## Searching films with (11-20) faces for a wanted ionisation energy

The question was which of these 10 films with (11-20) faces has an ionisation energy of 4.27 eV, give or take 0.06 eV. I ran the candidates one by one with LDA in VASP. All crystal structures come from an earlier relaxation with r2SCAN. Here is the band gap of each candidate from earlier calculations.

```
candidate          crystal structure             film  band gap (eV)
MgSiN2(11-20)                   R-3m            4.2 Å            0.5
SiGe3(11-20)                     R3m  4.0 Å, H-capped            2.0
Al2SbP(11-20)                   P3m1            6.1 Å            0.5
Al3InBAs5(11-20)                 R3m            7.9 Å            0.9
CdSnAs2(11-20)                  R-3m            4.0 Å            1.2
Al2GaIn2P5(11-20)                R3m            8.0 Å            1.3
CdHgTeSe(11-20)                 P3m1            6.8 Å            1.2
SrZn2N2(11-20)                 P-3m1            3.6 Å            0.5
Zn2TeS(11-20)                    R3m            8.1 Å            1.7
Pb2TeS(11-20)                   R-3m            8.7 Å            1.1
```

For films with (11-20) faces, earlier results show a clear trend. A larger band gap usually means a higher ionisation energy. So I picked candidates with that in mind.

I started with Al3InBAs5(11-20), which gave 5.33 eV. The result was above the target. So I went to a smaller band gap and chose MgSiN2(11-20) (0.5 eV). That gave 4.25 eV. This one fits, so I stopped here.